The aim was to find the strain along [100] under uniaxial stress at which the density of ZrTiSi4 (F222) reached 4.401 g/cm³, within 0.007 g/cm³. This was determined by calculations with PET-OMat-S in UPET. Only the settings -2.4, -1.2, 0, +1.2 and +2.4 % were accessible to the calculations.

At 0 %, the initial calculation yielded 4.479 g/cm³. The current value was too high, and because stretching a crystal usually lowers its density, the search turned to the side this implied. At +2.4 % the result was 4.405 g/cm³. This met the target of 4.401 g/cm³ within the tolerance, and no further runs were made.